How we picked a crystal by its band gap from crystals of two elements

We had 10 crystals of two elements and wanted one with a band gap of 3.2 eV, give or take 0.2 eV. Each candidate took its own r2SCAN+D4 calculation in VASP 6.6.1, one after the other. What we knew going in was the mean atomic mass of each candidate, shown below.

| candidate | structure | mean atomic mass (u) |
|---|---|---|
| Li3Au | Fm-3m | 54 |
| GaS | rock salt | 51 |
| CdSe | zinc blende | 96 |
| MgAg | R-3m | 66 |
| LiCl | zinc blende | 21 |
| Al3Cu | C2/m | 36 |
| SiS2 | Ibam | 31 |
| KCl | CsCl type | 37 |
| Si3N4 | P6_3/m | 20 |
| BN | zinc blende | 12 |

For crystals of two elements, earlier results suggested that when the mean atomic mass was higher, the band gap was mostly smaller. That steered the choice. We started with Si3N4, which gave 5.0 eV. It was too high, so we went for a crystal with a higher mean atomic mass. That was Al3Cu, at 36 u, and it came out at 0.0 eV. To bring the value up, the next pick had a lower mean atomic mass. It was LiCl, whose mean atomic mass was 21 u, and the result was 6.8 eV. Joining the last two results with a straight line, we put the target at a mean atomic mass of roughly 29 u. We took SiS2, the closest one left at 31 u, and got 3.2 eV. That matched the target of 3.2 eV, and the search ended after four runs.